**Finding the pressure at which CaC2 (I4/mmm) reaches a target density**

This section determines which pressure brings the density of CaC2 (I4/mmm) to 2.58 g/cm³ within 0.01 g/cm³, using PBEsol+D3(BJ) in Quantum ESPRESSO 7.5. Calculations are available only at 0, 2, 4, 6 and 8 GPa.

The initial run is made at 0 GPa and gives 2.38 g/cm³. So far the value is too low. It is known that pressure raises the density. The next run accordingly used 4 GPa and obtained 2.51 g/cm³. A straight line through the previous two results crosses the target at about 6.2 GPa. Taking the nearest available setting, 6 GPa, yields 2.58 g/cm³. The result is close enough to 2.58 g/cm³ to lie within the tolerance, so the search stops here.

For reference, the runs described above are listed below in the sequence in which they were made.

\begin{tabular}{lr}
\hline
pressure (GPa) & density (g/cm³) \\
\hline
0 & 2.38 \\
4 & 2.51 \\
6 & 2.58 \\
\hline
\end{tabular}